The search concerns 13 films that contain silver. The aim is to find one with an ionisation energy of 5.691 eV ± 0.100 eV, calculating the candidates one at a time with HSE06 in VASP. Prior to the calculations, each structure was relaxed using PBEsol.

The table lists the band gap of each candidate, taken from earlier calculations.

| candidate | crystal structure | film | band gap (eV) |
|---|---|---|---|
| ZrInAgTe3(010) | P2_1/m | 8.2 Å | 1.1 |
| YAgTe2(100) | P-42_1m | 17.3 Å | 1.3 |
| AgBiS2(11-20) | R-3m | 8.3 Å | 2.5 |
| AgBiPI(11-20) | R3m | 4.1 Å | 1.3 |
| ScAgS2(11-20) | R3m | 3.7 Å | 3.1 |
| GaAgTe2(110) | I-42d | 4.5 Å | 2.6 |
| AgBiO2(010) | C2/m | 5.3 Å | 2.2 |
| K2AgF3(110) | – | 11 Å, Ag at the surface | 3.9 |
| Ag6TeO6(11-20) | R-3 | 5.1 Å | 1.0 |
| RbAg2Br3(001) | – | 10 Å, Ag at the surface | 2.6 |
| AgIO4(100) | I-42m | 7.8 Å | 1.5 |
| ThHfAg2P2O2(100) | – | 8 Å, Hf at the surface | 0.8 |
| AgCl(110) | rock salt | 3.8 Å | 3.2 |

For films that contain silver, earlier results indicate that the ionisation energy is mostly higher where the band gap is larger. This serves as a guide.

For the first candidate, AgBiPI(11-20), the calculated ionisation energy is 4.952 eV. A value below the target calls for a larger band gap. The choice is AgBiO2(010), whose band gap is 2.2 eV, and its result is 5.327 eV. A linear estimate places the target at a band gap of about 3.1 eV. Among those not yet calculated, ScAgS2(11-20) comes closest with 3.1 eV. It yields 6.434 eV. Joining the last two results by a straight line gives a band gap of about 2.5 eV for the target. AgBiS2(11-20), whose band gap is 2.5 eV, is the nearest remaining choice and gives 5.652 eV. This crystal fulfils the condition. The search ends after four runs.